## Finding the biaxial strain in the (001) plane that gives YSc2InN4 (Pmm2) a chosen effective hole mass

Using SIESTA with WC, we search for the biaxial strain in the (001) plane at which YSc2InN4 (Pmm2) reaches an effective hole mass of 0.342 mₑ, within 0.005 mₑ. These calculations start from structures that had been relaxed with r2SCAN, not with the method used for the values themselves. Calculations are available only at the following settings: -2, -1, 0, +1 and +2 %.

A first run at 0 % yields 0.385 mₑ. The value is too high. Since one run cannot tell us in which direction to move, we try a second setting, -2 %, and obtain 0.440 mₑ. A linear estimate from the last two runs puts the target at about +1.6 %. The nearest setting we can use is +2 %, and it gives 0.340 mₑ. With this, the target of 0.342 mₑ is met within the tolerance, and the search is complete.